Which strain along [0001] under uniaxial stress gives SiO2 (P6_522) the wanted volume per atom

Goal: a volume per atom of 18.192 Å³ for SiO2 (P6_522), within 0.006 Å³, by choice of strain along [0001] under uniaxial stress. The runs are done with BKS in LAMMPS. The calculations can be set up for the following settings and no others: -0.75, 0, +0.75 and +1.5 %.

At -0.75 %, the first calculation yields 18.107 Å³.

The value so far is too low. Since stretching a crystal usually gives it more volume, the next run uses +0.75 %. It gives 18.189 Å³. This meets the target of 18.192 Å³ within the tolerance, and the search stops.